The question addressed was at what pressure the density of Bi5Sb3 (R3m) would be 9.1 g/cm³, with a tolerance of 0.1 g/cm³. It was answered by a series of r2SCAN calculations in VASP 6.6.1. No settings other than 0, 1.5, 3 and 4.5 GPa could be used for the runs.

Starting at 0 GPa, the calculation gave a value of 8.4 g/cm³. The current value was too low, and because pressure raises the density, the search turned to the side this implied. At 1.5 GPa the result was 8.8 g/cm³. Drawing a straight line through the two most recent results gave an estimate of about 2.6 GPa. At 3 GPa, the nearest setting available, the value was 9.1 g/cm³. This value satisfied the tolerance set for the target, and the search finished after three runs in total.

Every run mentioned above appears in the following table, arranged in the order of execution.

| pressure (GPa) | density (g/cm³) |
|---|---|
| 0 | 8.4 |
| 1.5 | 8.8 |
| 3 | 9.1 |